Target: a volume per atom of 11.02 Å³ for ZrHfTiN3 (P3m1), with a tolerance of 0.03 Å³. We vary the biaxial strain in the (0001) plane and calculate each case with PET-OMAD-S in UPET. The available runs are at -3, -1.5, 0, +1.5 and +3 % only.

Starting from 0 %, we obtain 10.84 Å³.

We are too low at the moment. We know that stretching a crystal usually gives it more volume. That points to +1.5 %, which gives 11.01 Å³. That is within the tolerance, so the search stops here.